The task is to identify, among 9 crystals that contain magnesium, a crystal whose band gap equals 1.107 eV within 0.100 eV. Calculations are performed with WC in GPAW for one candidate at a time. As a preliminary step, the crystal structures had been relaxed with r2SCAN, and these structures were then used unchanged. For every candidate the mean atomic mass is known in advance, and it is given in the table below.

| candidate | structure | mean atomic mass (u) |
|---|---|---|
| MgAgP | P4/nmm | 54 |
| MgHgTeSe | R3m | 108 |
| Mg3Zn2CdTe6 | Cm | 90 |
| SrMg2Bi2 | P-3m1 | 111 |
| Mg5PbSe3S3 | Cm | 55 |
| Mg4ZnCdTe6 | Cm | 87 |
| Mg2ZnCdTe4 | Cm | 92 |
| MgGeN2 | I-42d | 31 |
| Mg4Si3GeN8 | P1 | 23 |

Among crystals that contain magnesium, a higher mean atomic mass has in earlier results mostly gone together with a smaller band gap. The search uses this to decide which candidate to try. The calculation for Mg5PbSe3S3, the first candidate, yields 2.024 eV. This is too high, so the next candidate should have a higher mean atomic mass. We choose Mg4ZnCdTe6, whose mean atomic mass is 87 u, and obtain 1.630 eV. Since the result lies above the target, we turn to a crystal with a higher mean atomic mass, namely MgHgTeSe at 108 u. It gives 0.218 eV. From the last two results on a straight line, the target lies at about 95 u in mean atomic mass. The run on Mg2ZnCdTe4 (92 u) gives 1.314 eV. In total, four runs were carried out, and the search ends without locating the wanted crystal. From the trend in the results and the guiding rule, its mean atomic mass ought to lie between 92 u and 108 u, but the remaining candidates all fall outside this window. The nearest value found belongs to Mg2ZnCdTe4 and amounts to 1.314 eV.